Which of 9 films that contain tin has an electron affinity of 5.8 eV, within 0.1 eV? The electron affinity is calculated with revTPSS in VASP for one candidate at a time. The geometries come from an earlier relaxation with PBEsol.

The table below lists the band gap of each candidate, taken from calculations made earlier.

```
candidate,crystal structure,film,band gap (eV)
SnPbSe2(11-20),R-3m,8.5 Å,0.862
SnPbSeS(11-20),R3m,4.2 Å,1.466
MgSnO3(0001),R-3,18.8 Å,2.995
Mg2SnO4(010),Pbam,14.7 Å,3.170
ZnSn2O5(001),Cmcm,5.1 Å,0.255
TiSnS4(110),Imma,7.5 Å,0.710
SnSiO4(010),Cmmm,16.1 Å,1.633
Mg2SiSnO6(100),–,"10 Å, Sn at the surface",2.511
SnS(010),Pnma,8.0 Å,1.155
```

The choice of candidates rests on earlier results for films that contain tin: in these, a larger band gap usually comes with a smaller electron affinity.

First, SnSiO4(010) is calculated. Its electron affinity comes out as 5.5 eV. The value falls short of the target, so the search moves to a smaller band gap, taking SnPbSeS(11-20) (1.466 eV). Its result is 3.2 eV. The rule of thumb fails for SnPbSeS(11-20), whose result lies further from the target. Other things besides the band gap matter, and the search continues. To raise the value, a crystal with a smaller band gap is needed. ZnSn2O5(001), with 0.255 eV, gives 5.8 eV. It is thus the crystal that was looked for.